Finding the share of In replaced by Sc that gives In2O3 (R-3c) a chosen bulk modulus

Runs with PBE in the unnamed code are used to find the share of In replaced by Sc that brings the bulk modulus of In2O3 (R-3c) to 173.9 GPa, within 1.0 GPa. The choice is limited to 0, 25, 50, 75 and 100 %, since runs are possible only there.

A first run at 25 % yields 156.1 GPa. Too low, but a single run gives no direction. A second run at 75 % gives 167.8 GPa. Since the last step fell short, the search moves on to 100 %, which gives 173.9 GPa. This is within the tolerance, so the search ends after three runs.

The following table gives every run in the sequence in which it was carried out.

| share replaced (%) | bulk modulus (GPa) |
|---|---|
| 25 | 156.1 |
| 75 | 167.8 |
| 100 | 173.9 |